The ionisation energy of films that contain silicon and how to select by it

Which of 9 films that contain silicon has an ionisation energy of 6.70 eV, to within 0.09 eV? We calculate the ionisation energy for one candidate at a time, using LDA in GPAW 26.7.0. We start from structures that had already been relaxed with PBEsol. Earlier calculations give the band gap of each candidate, as listed in the table below.

| candidate | crystal structure | film | band gap (eV) |
|---|---|---|---|
| Sc2Si2O7(110) | C2/m | 5.1 Å | 3.58 |
| MgSiAs2(110) | I-42d | 10.5 Å | 0.90 |
| SiC(110) | zinc blende | 10.8 Å, H-capped | 1.74 |
| Si3GeSn2(100) | Imm2 | 4.1 Å, H-capped | 1.32 |
| SiGePbC(11-20) | R3m | 3.8 Å | 0.79 |
| ZrSiO4(110) | – | 9 Å, O at the surface | 4.22 |
| Si3N4(0001) | P6_3/m | 5.8 Å | 2.33 |
| Mg5Si5Bi2As8(11-20) | – | 10 Å, Bi at the surface | 0.24 |
| SiGeN2O(010) | Cc | 11.3 Å | 2.48 |

For films that contain silicon, earlier results indicate that band gap and ionisation energy mostly rise together: those with a larger band gap tend to have a higher ionisation energy. We let this steer the search.

First we calculate Si3N4(0001) and obtain an ionisation energy of 6.47 eV. The value lies below the target, so the next candidate should have a larger band gap. We take SiGeN2O(010), with 2.48 eV, and obtain 6.72 eV. We have therefore found the crystal we were looking for, after two runs in total.